Target density in crystals that contain silicon

Goal: a density of 8.431 g/cm³, within 0.200 g/cm³, among 11 crystals that contain silicon. Method r2SCAN+rVV10, program VASP 6.6.1, one crystal per run.

Mean atomic mass of each candidate, already known:

```
candidate           mean atomic mass (u)
HfSiC2 (P6_3mc)                    57.65
ZrSiC2 (R3m)                       35.83
SiPb3C2 (P3m1)                    112.28
CrSi2 (fluorite)                   36.06
Si4GeSn3 (Cm)                      67.64
CoNi2Si6 (P-3m1)                   38.31
Si11Sn (C2)                        35.64
SiSn (CsCl type)                   73.40
SiSn (Imm2)                        73.40
Hf2NbNiSi4 (Pm)                    77.61
Ti3NbSi2Ge2 (Pmmm)                 54.74
```

Among crystals that contain silicon, those with a higher mean atomic mass have mostly had a higher density in earlier results, so the search uses mean atomic mass as a guide.

ZrSiC2 first. Result 4.242 g/cm³.

To bring the result up, SiSn (CsCl type) is calculated next, with a higher mean atomic mass of 73.40 u. It gives 5.844 g/cm³.

Below target, so higher mean atomic mass next: SiPb3C2, mean atomic mass 112.28 u, gives 9.158 g/cm³.

Too high, so the search moves to a lower mean atomic mass. Hf2NbNiSi4, with 77.61 u, gives 8.402 g/cm³.

Accepted as the crystal looked for. Total: four runs.